For Ga3InSe3S (P3m1), the minimum direct gap should come to 0.94 eV, within 0.05 eV, and the task is to find the biaxial strain in the (0001) plane that does this. Calculations are made with PBE+D3(BJ) in the unnamed plane-wave code. The calculations can be set up at -2.4, -1.2, 0, +1.2 and +2.4 %, and at no other settings.

At +1.2 % the result is 0.55 eV.

That is too low. With one run it is not yet clear which way to go, so a second run is made at 0 %. It gives 0.79 eV.

The straight line through the two latest points crosses the target at roughly -0.7 %. At -1.2 %, the nearest setting, the value is 1.04 eV.

The search ends without a match. The target of 0.94 eV lies between the results of -1.2 % and 0 %, which are neighbours among the available settings, yet both fall outside the tolerance. -1.2 % comes closest, at 1.04 eV. Interpolating linearly between the two gives about -0.7 % for the target.